## The pressure at which ZrHfGe2O8 (I-4) reaches a chosen lattice parameter a

The question is which pressure gives ZrHfGe2O8 (I-4) a lattice parameter a of 4.855 Å, to within 0.006 Å, and it is answered by PBE calculations in VASP 6.6.1. Here the available settings are 0, 2.5, 5 and 10 GPa, and results exist for no others.

Starting at 0 GPa, the result is 4.900 Å. The result up to now is too high. It is known that pressure usually shortens the lattice parameters, so the setting should be changed in that sense, and we therefore try 5 GPa, obtaining 4.870 Å. The last step went the right way but not far enough, so the next run is at 10 GPa, further on. It gives 4.842 Å. Although 4.855 Å falls between the results for the neighbouring settings 5 GPa and 10 GPa, neither of them comes within the tolerance, so the search ends without a match. Of the two, 10 GPa comes closest with 4.842 Å, and interpolating linearly between them puts the target near 7.7 GPa.